## Screening crystals of space group Pmmn by band gap

Among 12 crystals of space group Pmmn, we looked for one with a band gap of 2.23 eV, allowing 0.10 eV, and evaluated the candidates one by one with r2SCAN+rVV10 in VASP. All structures were relaxed with r2SCAN before these calculations.

Below, each candidate is shown with its known mean atomic mass.

| candidate | mean atomic mass (u) |
|---|---|
| NaV2O5 | 25.6 |
| NbNi3 | 67.2 |
| ScAlN2 | 25.0 |
| Nb2O5 | 38.0 |
| Hg2SeS | 128.1 |
| OsC2 | 71.4 |
| MgCdO2 | 42.2 |
| Cu3Sn | 77.3 |
| Ag3Sn | 110.6 |
| CaMgO2 | 24.1 |
| Cd2SeS | 84.0 |
| AlAg3 | 87.6 |

For crystals of space group Pmmn, earlier results show a smaller band gap mostly where the mean atomic mass is higher, so this trend guides the search. For NaV2O5, the first candidate, the band gap is 0.53 eV. Since the result is too low, we chose CaMgO2, whose mean atomic mass is lower at 24.1 u, and obtained 5.01 eV. This is too high, so we turned to a crystal with a higher mean atomic mass: ScAlN2, whose mean atomic mass is 25.0 u, gives 1.26 eV. Taken together, the results so far and the rule guiding the search place the wanted crystal at a mean atomic mass between 24.1 u and 25.0 u, but none of the remaining untried candidates falls in that range. The closest result was that of ScAlN2, at 1.26 eV, so the search ends here after three runs without a match.